Target mean nearest-neighbour distance of ZnGeO3 (R3c) reached through the shear strain between [1-100] and [11-20]

The shear strain between [1-100] and [11-20] at which the mean nearest-neighbour distance of ZnGeO3 (R3c) reaches 1.8862 Å, within 0.0005 Å, is sought by calculations with r2SCAN in the unnamed plane-wave code. No settings other than 0, +1.8, +3.6 and +5.4 % were considered in the runs.

A first run at 0 % gives 1.8922 Å. The first run was made at the extreme setting and gave a value that is too high, so only settings on one side remain. The next run, at +3.6 %, gives 1.8859 Å. This result lies within the tolerance, so no further runs are made. Interpolation between the runs places exactly 1.8862 Å at about +3.43 %.